### Search among crystals that contain sulfur for a target minimum direct gap

We require a crystal, from 10 crystals that contain sulfur, whose minimum direct gap is 1.76 eV (tolerance 0.09 eV). Each candidate is calculated in turn with VASP 6.6.1 at the r2SCAN level. The geometries used here are those obtained from an earlier relaxation with PBEsol. The following table gives the known mean atomic mass for every candidate.

```
candidate     structure  mean atomic mass (u)
Zn2TeS            P-4m2                 72.60
ZnS                 R3m                 48.72
Li2S       antifluorite                 15.31
Cd6TeSeS4          P3m1                 84.11
NaTaSO2          P4/mmm                 53.60
Pb3SeS2            Immm                127.45
BPS4                I-4                 28.34
ScAlGa2S6            R3                 40.37
AuSbS2             P3m1                 95.71
KLi2CuS2          P-6m2                 30.11
```

For crystals that contain sulfur, previous results indicate that the minimum direct gap is mostly smaller where the mean atomic mass is higher. The choice of the next candidate follows this trend.

BPS4 was calculated first and gives 2.70 eV. Since the value is too high, the search moves to a higher mean atomic mass and takes ZnS (48.72 u), which yields 2.84 eV. ZnS went the wrong way, against the expected trend. Evidently the mean atomic mass does not decide the matter alone. Being too high, this points towards a higher mean atomic mass. The candidate Zn2TeS, with a mean atomic mass of 72.60 u, gives 1.46 eV. This is below the target, so a crystal with a lower mean atomic mass was chosen next: NaTaSO2, whose mean atomic mass is 53.60 u. It gives 1.76 eV. The result lies within tolerance of the target of 1.76 eV, so the search closes with this crystal.